The aim is to identify one of 11 crystals that contain aluminium with an effective hole mass of 0.315 mₑ, accurate to 0.040 mₑ, and PBE calculations in VASP 6.6.1 are carried out candidate by candidate. Previous calculations have established the band gap for each candidate, and the table that follows gathers these results.

```
candidate      structure  band gap (eV)
AlGaBi2O6            R-3            2.6
HfAlN2F            P-6m2            1.9
YScAlN3             Pmmm            0.6
Y6AlN7              C2/m            0.4
Sc2Al3GaN6          P4mm            0.7
NbAlPb2O6         P4/mmm            0.9
ScAl3N4               Pm            3.5
Al2CuAgSe4            Pc            0.8
Al2Ga4SbAs2P3         Cm            0.6
Zn3AlGaO6             Pm            1.2
Al2BAs2P            Imm2            0.6
```

Since earlier results for crystals that contain aluminium show that those with a larger band gap mostly have a larger effective hole mass, the band gap of each candidate offered a guide to where its effective hole mass would lie.

1. The first calculation, for Al2Ga4SbAs2P3, returns 0.177 mₑ.
2. The value lies below the target, which points to a candidate whose band gap is larger. For Sc2Al3GaN6, with 0.7 eV, the result is 0.306 mₑ.

This crystal is therefore the one that was sought, and the search ended there.